### Matching a target elastic constant C11 within crystals of space group P-62m

Which of 11 crystals of space group P-62m has an elastic constant C11 of 38 GPa, within 7 GPa? Runs with PET-OMat-S in UPET 0.3.1 test one candidate at a time.

The candidates and their volume per atom, as known from earlier calculations, are as follows.

```
candidate,volume per atom (Å³)
Ta6Si2Ge,16.730
CoMoGe,13.534
ThIrPb,23.921
CuPdP,13.719
Hf3Co3SiGe2,14.926
Nb3Co3SiGe2,14.104
AlAu5,17.482
Zr12MnNiTe4,21.392
Ba2NaLiP2,27.626
ThCoSn,21.247
LiRuP,12.750
```

The choice uses a trend seen before in crystals of space group P-62m. Crystals of this kind with a larger volume per atom mostly have a lower elastic constant C11.

First candidate: CuPdP. Its elastic constant C11 comes out at 180 GPa. This is too high. The next choice is Zr12MnNiTe4, whose volume per atom is larger, at 21.392 Å³. It gives 166 GPa. The result is too high. Next is a crystal with a larger volume per atom: Ba2NaLiP2, with 27.626 Å³. It gives 42 GPa. It meets the target of 38 GPa within the tolerance. The search stops after three runs.